## Setting the minimum direct gap of SiGeSn2O8 (Cmmm) with the biaxial strain in the (010) plane: a worked example

Which biaxial strain in the (010) plane gives SiGeSn2O8 (Cmmm) a minimum direct gap of 1.591 eV? We accept any result within 0.020 eV. To find out, we run PBEsol calculations in GPAW 26.7.0. Keep in mind that only a few settings are available. They are -1.5, -1, -0.5 and 0 %.

The first run is at 0 %. It gives 1.450 eV.

A result that is too low at the outermost setting leaves only one direction open. The subsequent run therefore used -1 %, for which the value was 1.710 eV.

A linear estimate from the last two runs points to about -0.54 %. We cannot use that exact value. The closest setting is -0.5 %, and it gives 1.579 eV.

We have hit the target within the tolerance. The search is over.

Here are all the runs from this text, one per row, in the order they were made.

| strain (%) | minimum direct gap (eV) |
|---|---|
| 0 | 1.450 |
| -1 | 1.710 |
| -0.5 | 1.579 |